This section seeks the pressure that brings the band gap of K2TeOF4 (Cmcm) to 5.44 eV, within 0.04 eV. The calculations are done with r2SCAN in GPAW 26.7.0. Within this work, runs are possible at 0, 5, 10 and 20 GPa and at no other settings.

The first run, at 20 GPa, gives 4.69 eV. Because the opening run already used the outermost setting and came out too low, the search could move in one direction only. The next run used 5 GPa, with the result 5.21 eV. According to a linear estimate from the last two runs, the target lies near -1.6 GPa. The closest available setting, 0 GPa, gives 5.45 eV. This is within the tolerance, so the search ends here.